The target here is a mean nearest-neighbour distance of 2.5385 Å for Mo (bcc), accepted within 0.0090 Å. Runs at different values of the thickness of a film with (311) faces are calculated with PET-OMat-S in UPET until one meets it. Runs are available only at the following settings: 3.8, 4.7, 5.7 and 6.6 Å.

A first run is made at 3.8 Å. It gives 2.3862 Å. The first run used the setting at one end of the available range, and its result was too low. Only settings on one side of it remain, so the next run uses 5.7 Å, which gives 2.5387 Å. This value matches 2.5385 Å within the tolerance, which ends the search.